For Al2AsP (R3m), the thickness of a film with (11-20) faces is sought at which the mean nearest-neighbour distance equals 2.363 Å within a tolerance of 0.001 Å. The calculations are done with SevenNet-0 in SevenNet 0.13.0. Runs are possible at 5.9, 7.9, 9.9 and 11.8 Å, and at no intermediate or other setting.

The initial calculation at 11.8 Å yields 2.376 Å. The first run, at the extreme setting, gave a value that was too high, which leaves only one direction open. The run at 9.9 Å comes next and yields 2.371 Å. The change was in the right direction but too small. Moving further, to 7.9 Å, gives 2.365 Å. The last step went in the right direction but not far enough, so the next run is made further on, at 5.9 Å. It gives 2.363 Å. The target is thus met within the tolerance, and the search concludes after four runs.